We used UPET with PET-MAD-S 1.6 to work out which pressure gave ScZrNi3Ru3 (P-4m2) a volume per atom of 13.57 Å³, allowing 0.03 Å³ either way. Only the settings 0, 2.5, 5 and 7.5 GPa are admissible for the calculations.

Our first try was at 7.5 GPa, which came out at 13.40 Å³. At this point the value was too low. We knew that pressure lowers the volume per atom, so we moved to 5 GPa, which gave 13.57 Å³. So we had hit the target within the tolerance and stopped.